At which biaxial strain in the (001) plane does the minimum optical phonon frequency of CaF2 (fluorite) reach 237.46 cm⁻¹, within 2.00 cm⁻¹? This is determined here through PBEsol calculations in GPAW. Only the settings 0, +1.5, +3 and +4.5 % are accessible to the calculations.

The first run, at 0 %, gives 252.91 cm⁻¹. An extreme setting was used for the first run, and the resulting value exceeded the target. The remaining settings all lie on one side of it. Of these, +1.5 % came next and gave 237.31 cm⁻¹. The target is thereby reached within the tolerance, which ends the search after a total of two runs. Interpolation between the calculated points gives about +1.49 % for a value of exactly 237.46 cm⁻¹.